At which share of Li replaced by Na does the refractive index of Li3BrCl2 (Immm) come to 1.66, within 0.01? This is answered with PBEsol in VASP. Values can be obtained at 0, 16.7, 50, 83.3 and 100 %, but not in between.

A first run is made at 16.7 %. The result is 1.77. This lies above the target. To find the direction, a second run is made at 83.3 %. The result is 1.66. That is within the tolerance, so no further run is needed.